To find a volume per atom of 66.15 Å³, within 0.80 Å³, among 10 crystals of three elements, we evaluate the candidates one at a time with PBE in VASP 6.6.1. Each candidate's mean atomic mass is known in advance, as the following table shows.

```
candidate         structure  mean atomic mass (u)
AlFe3B                 P4mm                    41
NaB3Te                Pm-3m                    37
Pd2PtSe6              P-3m1                    98
Al3InN4               Pm-3m                    31
HfSn2Te6              P-31m                   131
Cs3Pb2S3             P6/mmm                   114
Al2Ga3Sb5             I-4m2                    87
ScGa2N3               P-3m1                    38
Sc2BP3                 R-3m                    32
MgZnTe3    cubic perovskite                    94
```

Earlier results for crystals of three elements show that those with a higher mean atomic mass mostly have a larger volume per atom, and this guides the choice of the next candidate. A calculation for AlFe3B, the first candidate, yields 13.00 Å³. The value lies below the target, and Cs3Pb2S3, with a higher mean atomic mass of 114 u, comes next. The calculation yields 66.62 Å³. The search therefore ends with this crystal, after two runs.